This section concerns the pressure needed for the density of Au3Pd3Sn2 (Pmm2) to reach 13.855 g/cm³, within a tolerance of 0.070 g/cm³. I ran r2SCAN calculations in VASP 6.6.1 at successive settings. Calculations can be carried out only at the following settings: 0, 4, 8 and 12 GPa.

The first run, at 0 GPa, gave 13.682 g/cm³. It is known that pressure raises the density. As my value so far was too low, I moved to 4 GPa, where the calculation gave 14.050 g/cm³. For the adjacent settings 0 GPa and 4 GPa, the results enclose 13.855 g/cm³ but remain outside the tolerance. I found the closest agreement for 0 GPa, with 13.682 g/cm³. Linear interpolation between 0 GPa and 4 GPa suggests that the target corresponds to about 1.9 GPa.